This entry determines, by calculations with PBEsol in VASP 6.6.1, the strain along [001] under uniaxial stress that brings the uniaxial stress of SrSe (rock salt) to -2.28 GPa within 0.30 GPa. The available runs are limited to the settings -2.4, -1.2, +1.2 and +2.4 %.

The first calculation, at -2.4 %, yields -2.90 GPa.

The search has so far produced a value that is too low. Because more stretching needs more tensile stress, it proceeds to -1.2 %, where the result is -1.34 GPa.

Between the adjacent settings -2.4 % and -1.2 % the result passes through the target of -2.28 GPa, but neither value is within the tolerance. The best available is -2.4 %, at -2.90 GPa. By linear interpolation the target would be reached at about -1.9 %.